**Tuning the density of ZrNbCrN3 (I4mm) by biaxial strain in the (001) plane**

Problem: find the biaxial strain in the (001) plane at which the density of ZrNbCrN3 (I4mm) reaches 7.176 g/cm³ within 0.009 g/cm³. The density is calculated with PBE in the unnamed plane-wave code. The set of permitted settings is restricted to -1, -0.5, 0, +0.5 and +1 %.

A first calculation at +1 % returns 6.996 g/cm³.

It is known that stretching a crystal usually lowers its density. With the present value too low, the next run uses 0 % and gives 7.091 g/cm³.

The linear estimate based on the last two runs is -0.89 %. At -1 %, the nearest setting available, the result is 7.181 g/cm³.

The tolerance is met, and no further runs are needed. The search took three runs.